Question: what pressure gives MgZnSeS (P3m1) a lattice parameter a of 3.93 Å, within 0.01 Å? Runs at several settings with r2SCAN in GPAW 26.7.0 answer it. Only the following settings can be run: 0, 1.5, 3 and 6 GPa.

A first calculation at 0 GPa gives 4.00 Å. The value so far is too high. Since pressure usually shortens the lattice parameters, the next setting should lie on the side that corrects this, so the next run uses 3 GPa. It gives 3.94 Å. That is close enough to the target 3.93 Å, and the search ends after two runs.